For CuIr (WC type), we search for the strain along [1-100] under uniaxial stress that gives a volume per atom of 12.941 Å³ within 0.005 Å³. The calculations use PBEsol in VASP 6.6.1. Only the settings -2.25, -1.5, -0.75 and 0 % are open to calculation.

At -0.75 %, the first run yields 13.012 Å³.

The value so far is too high. Since stretching a crystal usually gives it more volume, the next run moves to -1.5 %, which gives 12.977 Å³.

A straight line through the two latest results crosses the target near -2.27 %. We therefore calculate at -2.25 %, the nearest setting, and get 12.944 Å³.

This lies within the tolerance of the target, so the search ends.

For reference, the table below collects every run from the preceding paragraphs in chronological order.

| strain (%) | volume per atom (Å³) |
|---|---|
| -0.75 | 13.012 |
| -1.5 | 12.977 |
| -2.25 | 12.944 |